The aim here is to find, among 13 films with (010) faces, one with an electron affinity of 2.76 eV to within 0.10 eV. Each candidate is calculated in turn using r2SCAN+rVV10 in VASP. Before these calculations, all structures were relaxed with PBEsol.

Earlier calculations give the band gap of each candidate, as listed below.

| candidate | crystal structure | film | band gap (eV) |
|---|---|---|---|
| Ge4SnTe5(010) | Cm | 6.3 Å | 0.45 |
| BaSn2PbS4(010) | – | 12 Å, Pb at the surface | 2.06 |
| V2O5(010) | – | 12 Å, O at the surface | 1.51 |
| Cu2SnS3(010) | Cc | 17.2 Å | 0.20 |
| CsI3(010) | Pnma | 10.2 Å | 2.04 |
| Al3InBi3As(010) | Cm | 8.9 Å | 0.81 |
| AlGaInN3(010) | Cm | 14.7 Å | 1.60 |
| BaSnS2(010) | – | 12 Å, Ba at the surface | 2.11 |
| In2IBr(010) | Amm2 | 9.3 Å | 1.55 |
| LiHC2O2(010) | P-1 | 9.4 Å | 3.40 |
| Li2AlGaO4(010) | C2/m | 4.3 Å | 2.50 |
| BaSrSn2S4(010) | – | 12 Å, Sr at the surface | 2.05 |
| Na2LiN3O6(010) | Imm2 | 10.3 Å | 2.77 |

Earlier work on films with (010) faces suggests a helpful rule for them: where the band gap is larger, the electron affinity is mostly smaller. This guides the choice.

First up is AlGaInN3(010), which gives 3.83 eV.

Too high, so a larger band gap is called for. The next choice is Na2LiN3O6(010), at 2.77 eV, and it yields 2.71 eV.

So this crystal is the one sought, found in two runs.